**Crystals of space group R-3m: picking a crystal with the desired elastic constant C33**

The target is an elastic constant C33 of 297 GPa, with a tolerance of 9 GPa, among 10 crystals of space group R-3m. Each candidate is calculated separately with PET-OMat-S in UPET.

Here is the volume per atom of each candidate, taken from earlier calculations:

| candidate | volume per atom (Å³) |
|---|---|
| LiFe6Si4 | 11.817 |
| Mn2GaTlCo4 | 12.678 |
| NiIrSi4 | 14.521 |
| In2CN | 13.567 |
| CoNiSi2Ge2 | 14.114 |
| LaScAl2N4 | 11.414 |
| ScTlS2 | 23.597 |
| Zr2Rh3Mo | 17.015 |
| Ge5Se4S | 22.215 |
| Al3Co | 14.371 |

The choice follows a trend seen in earlier results for crystals of space group R-3m: those with a larger volume per atom mostly have a lower elastic constant C33.

1. For NiIrSi4, the first candidate, the result is 214 GPa.
2. The result is below the target, so I moved to a crystal with a smaller volume per atom, namely LiFe6Si4 at 11.817 Å³. It gives 331 GPa.
3. A straight line through the last two results puts the target at a volume per atom of about 12.603 Å³. Of the remaining candidates, Mn2GaTlCo4 comes closest with 12.678 Å³, and it gives 244 GPa.

The closest we got was 331 GPa for LiFe6Si4. Based on the computed values and the rule the search followed, the volume per atom we are looking for should lie between 11.817 Å³ and 12.678 Å³. There is no untried candidate in that range, so the search stops here.